To establish the biaxial strain in the (100) plane that gives WO3 (P4/nmm) a volume per atom of 14.22 Å³, within 0.01 Å³, a series of MACE-MPA-0 calculations is run in MACE 0.3.16. Calculations are available only at -1.5, -1, -0.5 and 0 %.

A first calculation at 0 % yields 14.46 Å³. Stretching a crystal usually gives it more volume, as is known. As the value so far is too high, the search continues with -0.5 %, which produces 14.38 Å³. A straight line through the last two runs reaches the target at about -1.50 %. The nearest available setting lies at -1.5 %, where the result is 14.23 Å³. The result meets the target of 14.22 Å³ within the tolerance, so the search stops after three runs.